To find the biaxial strain in the (001) plane that brings the volume per atom of CoSi (P2_13) to 10.73 Å³, within a tolerance of 0.01 Å³, a sequence of PET-OMat-S calculations was run with UPET 0.3.1. Calculations are available only at -1, -0.5, 0, +0.5 and +1 %, so the answer has to be drawn from these settings.

The search begins at 0 %, where the result is 10.86 Å³.

The result so far was too high, and since stretching a crystal usually gives it more volume, the next run used -0.5 %, which gave 10.79 Å³.

The last two results, joined by a straight line, point to a setting of about -0.93 %. The nearest one, -1 %, gives 10.73 Å³.

This value is within the tolerance of the target, so no further runs were needed, and the search was complete after three runs.